I wanted to find the biaxial strain in the (001) plane at which Cs3I2Br (P4/mmm) had a mean nearest-neighbour distance of 3.840 Å, to within 0.002 Å, and ran PBEsol calculations in GPAW 26.7.0 to find it. Only the settings 0, +0.5, +1 and +1.5 % were available for runs, so I could not check anything in between.

At 0 %, the first result was 3.811 Å. With the result too low, I used the fact that stretching a crystal usually moves its atoms apart to pick the side of the next step. +0.5 % gave 3.821 Å.

Drawing a straight line through the last two results put the target at roughly +1.45 %, so I ran the closest available setting, +1.5 %. It gave 3.841 Å. Since that was close enough to 3.840 Å, no further runs were needed.